This section looks for the biaxial strain in the (10-10) plane that gives AlCu (R-3m) a mean nearest-neighbour distance of 2.5715 Å, allowing a tolerance of 0.0010 Å. The calculations were carried out with PBE in VASP. Only a fixed set of settings was available for the calculations, namely -0.5, 0, +0.5 and +1 %, so the answer has to be one of these.

The first run, at −0.5 %, gives 2.5564 Å.

It is known that stretching a crystal usually moves its atoms apart. As the result up to this point was too low, this pointed towards +0.5 %, which gave 2.5711 Å. This is close enough to 2.5715 Å to meet the tolerance, and so the search ended.